Goal: find which of 15 crystals that contain nitrogen has a transverse speed of sound of 4.274 km/s, within 0.060 km/s. The transverse speed of sound is calculated for one candidate at a time with PET-OMat-S in UPET. The candidates, with volume per atom as known from earlier calculations:

```
candidate	structure	volume per atom (Å³)
TaNbN2	P-3m1	11.0
ZrHf5N6	P-3m1	11.7
Nb2CrWN4	Amm2	10.3
TmN	rock salt	13.9
Zr3Hf2N5	C2/m	12.0
YIn2N3	P-3m1	13.6
Zr2Ti2VN5	Immm	10.6
Y3Sc4N7	C2/m	12.9
ZrV4N5	R-3m	9.4
VWN2	C2/c	9.5
Hf2Nb3N5	P-6m2	11.4
AlGaSbN	Pm	18.7
Mn2Co2N	P4/mmm	10.7
Y6ScGaN8	C2/m	13.8
AlGa2As2N	Pm	18.7
```

The choice follows earlier results for crystals that contain nitrogen: those with a larger volume per atom mostly have a lower transverse speed of sound.

The search begins with Zr3Hf2N5, whose transverse speed of sound is 3.685 km/s.

Since the value is too low, VWN2 is tried next for its smaller volume per atom of 9.5 Å³. It gives 4.518 km/s.

Linear estimate from the last two results: a volume per atom of about 10.2 Å³. Next is Nb2CrWN4 (10.3 Å³), the closest left, with 4.301 km/s.

This is the crystal sought, and the search ends.